### A search by maximum zone-centre phonon frequency without LO shift among crystals of space group R3m that contain arsenic

Search among 9 crystals of space group R3m that contain arsenic for a maximum zone-centre phonon frequency without LO shift of 600.15 cm⁻¹, within 10.00 cm⁻¹. Each maximum zone-centre phonon frequency without LO shift is calculated separately, with PBEsol in Quantum ESPRESSO 7.5.

From earlier calculations, the bulk modulus is known for every candidate. It is listed below.

```
candidate    bulk modulus (GPa)
GaBSbAs                      83
Al3In2As3P2                  70
Ga4SbAs2P                    66
B2SbAs                      119
AlBBiAs                      73
AlGaSbAs                     59
Al5As4P                      75
Al7As6P                      74
In4SbAs2P                    54
```

For crystals of space group R3m that contain arsenic, a higher bulk modulus mostly goes with a higher maximum zone-centre phonon frequency without LO shift. We use this to pick the next candidate.

B2SbAs is calculated first. It gives 670.84 cm⁻¹. The result is above the target. So the next pick is Al5As4P, with a lower bulk modulus of 75 GPa. It gives 433.87 cm⁻¹. The value falls short. The choice moves to a higher bulk modulus: GaBSbAs, at 83 GPa. It gives 607.98 cm⁻¹. This crystal matches the target 600.15 cm⁻¹. The search stops after three runs.